# Screening crystals that contain silver for band gap

Calculations with PBE+D3(BJ) in Quantum ESPRESSO 7.5, done one candidate at a time, are used to find which of 9 crystals that contain silver has a band gap of 0.9 eV within 0.1 eV. Relaxed structures served as input, obtained beforehand with r2SCAN. For every candidate the mean atomic mass is already available:

| candidate | structure | mean atomic mass (u) |
|---|---|---|
| Ag2SbPS6 | Cm | 56 |
| In8CuAg3 | C222 | 109 |
| InAgBr4 | P2_1/c | 90 |
| Ag3Bi2SbS6 | P-3m1 | 88 |
| Ag3Bi2SbTe6 | P-3m1 | 136 |
| AgPS3 | C2/m | 47 |
| RbIn2AgBr8 | P-1 | 89 |
| Ag2CO3 | P6_3/mmc | 46 |
| BaLaAgTeO6 | F-43m | 61 |

Within crystals that contain silver, earlier results link a higher mean atomic mass to a smaller band gap in most cases, which guides the choice of candidates.

1. For AgPS3, the first candidate, the calculation gives 1.3 eV.
2. With the result too high, Ag3Bi2SbS6 is chosen for its higher mean atomic mass of 88 u. It returns 0.2 eV.
3. A straight line through the last two results puts the target at a mean atomic mass of about 62 u. Of the remaining candidates, BaLaAgTeO6 comes nearest (61 u) and gives 0.4 eV.
4. The value is below the target. A candidate with a lower mean atomic mass, Ag2SbPS6 at 56 u, gives 0.9 eV.

The search ends here, since this crystal meets the target of 0.9 eV.